The task is to find, among 9 crystals of space group P-3m1, a crystal with a volume per atom of 11.81 Å³ give or take 0.30 Å³. We work through the candidates one by one, using SevenNet-0+D3(BJ) in SevenNet 0.13.0. The following table gives the known mean atomic mass for every candidate.

| candidate | mean atomic mass (u) |
|---|---|
| In2SeS | 85.17 |
| BaSr2MgGe2O8 | 43.58 |
| MgB2F8 | 17.99 |
| Mg2H2O3 | 14.09 |
| ZrMo2O8 | 37.37 |
| BaSr2MgSi2O8 | 37.22 |
| ZrTiS4 | 44.56 |
| Ba3ZrPb2O9 | 70.77 |
| BaSr2MgSn2O8 | 50.16 |

Earlier results show that, for crystals of space group P-3m1, the volume per atom is mostly larger where the mean atomic mass is higher. This is the rule we use to pick candidates.

The first candidate is BaSr2MgGe2O8, and its volume per atom comes out at 14.06 Å³. The result is above the target. We therefore move to a lower mean atomic mass and try BaSr2MgSi2O8 (37.22 u), which gives 13.23 Å³. A straight line through the last two results puts the target at a mean atomic mass of about 26.34 u. Of the candidates left, MgB2F8 comes nearest (17.99 u), and it gives 11.71 Å³. This is the crystal that meets the target, found after three runs.